Volume per atom of PtS (rock salt) as a function of share of S replaced by Se

We search for the share of S replaced by Se that brings the volume per atom of PtS (rock salt) to 16.8 Å³. The tolerance is 0.1 Å³. All runs use PBEsol in SIESTA. The runs are limited to 0, 25, 50, 75 and 100 %.

At 75 %, the first run yields 17.4 Å³.

This is too high. One run does not show which way to go. A second run at 50 % gives 16.8 Å³.

This falls within the tolerance of the target value, 16.8 Å³. The search ends after two runs.